Screening of films that contain aluminium for surface energy

Calculations with SevenNet-0+D3(BJ) in SevenNet 0.13.0 are used to search 10 films that contain aluminium for a surface energy of 1.021 J/m², within 0.100 J/m². One candidate is calculated at a time.

For each candidate, the mean nearest-neighbour distance is already known from previous calculations and is listed below.

| candidate | crystal structure | film | mean nearest-neighbour distance (Å) |
|---|---|---|---|
| ScAl5N6(010) | C2/m | 13.2 Å | 1.971 |
| Al2GaAsP2(010) | Imm2 | 3.9 Å | 2.328 |
| Sc3AlIn2N6(100) | C2/m | 6.8 Å | 2.138 |
| AlInCdO4(11-20) | R3m | 6.7 Å | 1.977 |
| GaAlSb2(11-20) | P3m1 | 6.5 Å | 2.650 |
| AlGa2Sb3(11-20) | P3m1 | 4.3 Å | 2.632 |
| AlGa3Sb2As2(11-20) | P3m1 | 8.4 Å | 2.502 |
| Al2SiGeO7(010) | Cm | 3.9 Å | 1.768 |
| InAlN2(110) | I-42d | 8.4 Å | 1.921 |
| Sc3Al2N5(100) | C2/m | 13.2 Å | 2.039 |

Earlier results for films that contain aluminium show that those with a larger mean nearest-neighbour distance mostly have a lower surface energy. This guides the choice of the next candidate. Starting with AlGa2Sb3(11-20), the calculation yields a surface energy of 0.516 J/m². Since the result falls short of the target, the next candidate should have a smaller mean nearest-neighbour distance. This is AlGa3Sb2As2(11-20) (2.502 Å), which gives 0.605 J/m². A linear estimate from the last two results places the target near a mean nearest-neighbour distance of 1.894 Å. The closest remaining candidate is InAlN2(110), at 1.921 Å. Its result is 2.017 J/m². The linear estimate based on the last two results corresponds to a mean nearest-neighbour distance of approximately 2.331 Å. The next candidate is therefore Al2GaAsP2(010), with 2.328 Å, which gives 0.836 J/m². With the result too low, a candidate with a smaller mean nearest-neighbour distance is selected, namely Sc3AlIn2N6(100) at 2.138 Å. It yields 1.056 J/m². This crystal matches the target of 1.021 J/m² within the tolerance. The search ends after five runs.